It was to be determined at which pressure the lattice parameter c of AlCuO2 (R-3m) comes to 16.9726 Å within 0.0060 Å. Calculations were performed with LAMMPS at the rigid-ion Morse level. For this search, computations are limited to the settings 0, 2, 4, 6 and 8 GPa.

A first calculation was made at 4 GPa, yielding 16.9100 Å. A value that is too low has been obtained up to this point. Since pressure usually shortens the lattice parameters, the setting 2 GPa is selected next, and the result is 16.9399 Å. Drawing a straight line through the last two points yields about -0.2 GPa for the target. The next run was therefore performed at 0 GPa, giving 16.9727 Å. This lies within the tolerance, and the search is ended.